For Ta3NbO10 (Amm2), we want a formation energy of −2.544 eV/atom (within 0.020 eV/atom) and ask which share of Ta replaced by V gives it. Calculations with WC in SIESTA 5.4.2 were used to find out. The calculations could be done at 0, 33.3, 66.7 and 100 % only.

At 33.3 %, the result is −2.672 eV/atom. That falls short of the target. To find out which direction helps, we made a second run at 100 % and got −2.418 eV/atom. Drawing a straight line through the last two results puts the target near 67 %, so we ran the closest available setting, 66.7 %, and got −2.541 eV/atom. That lies within the tolerance of the target, so no more runs are needed.